The aim is to find the pressure at which the lattice parameter a of La (hcp) reaches 3.737 Å, within 0.020 Å. This is determined by a series of r2SCAN calculations in VASP 6.6.1. Calculations are available only at the following settings: 0, 2, 4 and 8 GPa.

The initial setting is 0 GPa. This gives 3.832 Å. The result up to this point is too high. Given that pressure usually shortens the lattice parameters, the setting 4 GPa is examined next. It gives 3.621 Å. A linear estimate from the two latest runs gives approximately 1.8 GPa. The nearest available setting is 2 GPa, where the result is 3.728 Å. This is within the tolerance around the target, and no further runs are needed. The search required three runs in total.